**Pressure and the elastic constant C12 of Li3Sb (Fm-3m)**

The aim was to find the pressure at which the elastic constant C12 of Li3Sb (Fm-3m) reached 39.6 GPa, within 0.7 GPa. Each run was a PBEsol calculation in Quantum ESPRESSO 7.5. Runs were possible only at 0, 1.5, 3 and 4.5 GPa.

The first run, at 3 GPa, gave 35.6 GPa.

The value fell short of the target, and one run alone gave no direction. A run at 1.5 GPa followed and gave 31.1 GPa.

From the last two runs, a linear estimate placed the target near 4.3 GPa. The closest setting that could be used was 4.5 GPa, where the value was 39.9 GPa.

Since this lay within the tolerance, the search was complete.